**Matching a chosen density within a set of crystals that contain germanium**

This search goes through 10 crystals that contain germanium looking for a density of 6.3 g/cm³ within 0.1 g/cm³. The density of each candidate comes from a separate vdW-DF-C09 calculation in SIESTA.

We already have the mean atomic mass of all candidates. Here it is:

```
candidate	structure	mean atomic mass (u)
ZnCu2GeTe2Se2	P1	84.8
Fe2GeP	P-6m2	53.8
Sc2Ge2Te4S	R3m	86.4
PdPtGe	Pm	124.7
Si7Ge4C3	R3m	37.4
GeBi2Te4	R-3m	143.0
Ga2Ge2Se5	P-3m1	75.5
Ge2Sn2C	Cm	78.9
Li2ZnGeTe2Se2	P1	70.6
Si2Ge2C	Cm	42.7
```

The search draws on a trend seen in earlier results for crystals that contain germanium: a higher mean atomic mass mostly comes with a higher density.

Our first calculation is for Li2ZnGeTe2Se2, with a result of 4.4 g/cm³. Too low, so we pick a candidate with a higher mean atomic mass. Sc2Ge2Te4S has 86.4 u and gives 5.3 g/cm³. We need to go up, so we try PdPtGe, whose mean atomic mass of 124.7 u is higher. The calculation gives 13.6 g/cm³. This is where the search stops. Judging by the results and the guiding rule, a matching crystal would have a mean atomic mass somewhere between 86.4 u and 124.7 u. Among the candidates not yet tried, none lies there. The closest result so far is 5.3 g/cm³, for Sc2Ge2Te4S.